**Tuning the minimum direct gap of WSnO5 (Pm) through the biaxial strain in the (010) plane**

Our task concerns WSnO5 (Pm). We look for the biaxial strain in the (010) plane at which its minimum direct gap is 2.2 eV, within 0.1 eV. The calculations use r2SCAN and run in VASP. Only the following settings can be chosen for a run: 0, +0.75, +1.5 and +2.25 %.

Let us start with +1.5 %. The result is 1.8 eV.

The target is higher than this. With only one run, the direction is unknown. So we also calculate at +2.25 %, which yields 2.2 eV.

This result is within the tolerance. No more runs are needed.